## Screening crystals that contain oxygen for a specified mean nearest-neighbour distance

Using AM05 in SIESTA 5.4.2, we calculate the mean nearest-neighbour distance of 9 crystals that contain oxygen one after the other until one reaches 2.047 Å within 0.010 Å. We know the mean atomic mass of all candidates in advance, as the table below shows.

| candidate | structure | mean atomic mass (u) |
|---|---|---|
| BaSr2Ti3O9 | P-3m1 | 40.01 |
| Li3Zn2SbO6 | C2/m | 30.78 |
| TaNO | P2_1/c | 70.32 |
| ScNbO4 | Cmmm | 33.64 |
| Si3SnO8 | P3m1 | 27.58 |
| Mg3Zn5O8 | Pm | 32.99 |
| HfSi3O8 | C2/m | 32.56 |
| NaLiLu2O4 | I-4m2 | 55.48 |
| CaSnO3 | R-3 | 41.36 |

Earlier calculations on crystals that contain oxygen reveal a trend: the crystals with a higher mean atomic mass mostly show a larger mean nearest-neighbour distance as well. The search follows this trend.

The first candidate is Si3SnO8, and its mean nearest-neighbour distance comes out as 1.645 Å. The value lies below the target. We therefore choose NaLiLu2O4, with a higher mean atomic mass of 55.48 u, and obtain 2.233 Å. We are above the target and move to CaSnO3, whose mean atomic mass of 41.36 u is lower. This gives 2.128 Å. A linear estimate from the last two results places the target near a mean atomic mass of 30.47 u. We take Li3Zn2SbO6, the closest of those left at 30.78 u, and obtain 2.078 Å. After four runs, the search ends without a match. The results so far, together with the rule that guides the search, place the wanted crystal at a mean atomic mass between 27.58 u and 30.78 u, but none of the untried candidates falls in that range. The closest result belongs to Li3Zn2SbO6, at 2.078 Å.